**Finding a match for a given band gap in crystals of space group C2**

There are 11 crystals of space group C2. We need one with a band gap of 1.32 eV within 0.10 eV. Each candidate is run separately with PBEsol in VASP.

Earlier calculations give the mean nearest-neighbour distance of each candidate:

| candidate | mean nearest-neighbour distance (Å) |
|---|---|
| V2CuBiO7 | 1.7889 |
| GeSnTe2 | 2.9212 |
| Li2Ga2SeS3 | 2.3276 |
| Cu5Ag3O4 | 1.8851 |
| MgZn2CdSi2O8 | 1.7497 |
| YSc2Ga3N6 | 2.1254 |
| Fe5Ni3 | 2.4162 |
| SbAs | 2.6500 |
| LaLuSi2O7 | 1.7521 |
| V2ZnCdS7 | 2.1845 |
| CoNi3Pd2 | 2.5163 |

Earlier results for crystals of space group C2 show that a larger mean nearest-neighbour distance mostly goes with a smaller band gap. This guides the choice. Start: LaLuSi2O7, with a band gap of 4.65 eV. Too high. Next is a crystal with a larger mean nearest-neighbour distance: SbAs, at 2.6500 Å. It gives 0.00 eV. By a straight line through the last two results, the target lies near 2.3951 Å in mean nearest-neighbour distance. Fe5Ni3 is closest at 2.4162 Å. It gives 0.00 eV. Below target. Next candidate: YSc2Ga3N6, whose mean nearest-neighbour distance is smaller at 2.1254 Å. Result: 1.35 eV. That matches the target of 1.32 eV. This is the crystal sought.